We look for the pressure that brings the minimum optical phonon frequency of CuS (P4_2/mmc) to 127 cm⁻¹ within 1 cm⁻¹, calculating with PET-MAD-S 1.6 in UPET 0.3.1. Calculations are available only at the following settings: 0, 5, 10 and 20 GPa.

Starting at 20 GPa, the result is 113 cm⁻¹. The starting setting was the most extreme one available, and the value it produced was too low. It follows that the answer must lie among the settings on one side only. The next step therefore takes 5 GPa, with the result 130 cm⁻¹.

The target is enclosed by the runs at 5 GPa and 20 GPa. A run at 10 GPa, inside that range, gives 125 cm⁻¹. The search ends without a match. Between 5 GPa and 10 GPa there is no further setting, and the target of 127 cm⁻¹ lies between their results. Neither is close enough. The nearer result belongs to 10 GPa, namely 125 cm⁻¹. Interpolating linearly, the target would be reached at about 8.0 GPa.